**Volume per atom of Co3Cu2 (P3m1) as a function of biaxial strain in the (0001) plane**

This part of the data set records a search for the biaxial strain in the (0001) plane that brings the volume per atom of Co3Cu2 (P3m1) to 11.596 Å³, to within 0.030 Å³, using calculations with PBE in VASP. Because runs are possible only at -2, -1, 0, +1 and +2 %, any setting outside this list lies beyond what the data set can address.

At 0 %, the starting point, the calculation yields 11.303 Å³. The value so far was too low, and since stretching a crystal usually gives it more volume, the search moved to +1 %, which gave 11.459 Å³. A straight line through the last two runs reaches the target at about +1.9 %. The nearest available setting is +2 %, and the run there gives 11.613 Å³. This is within the tolerance of the target, so the search ended here after three runs.